**Finding the pressure at which GaInTe2 (I4/mcm) reaches a target maximum zone-centre phonon frequency without LO shift**

At which pressure does the maximum zone-centre phonon frequency without LO shift of GaInTe2 (I4/mcm) reach 212.6 cm⁻¹, within 0.5 cm⁻¹? This question is answered by calculations with MACE-MPA-0 in MACE 0.3.16. Runs are available at 0, 1, 2 and 4 GPa and at no other settings.

The run at 4 GPa serves as a starting point and gives 218.6 cm⁻¹.

An initial value above the target, obtained at the limit of the range, left settings on only one side to try. Next was 1 GPa: 212.5 cm⁻¹. This result lies within the tolerance of the target, and the search ends here.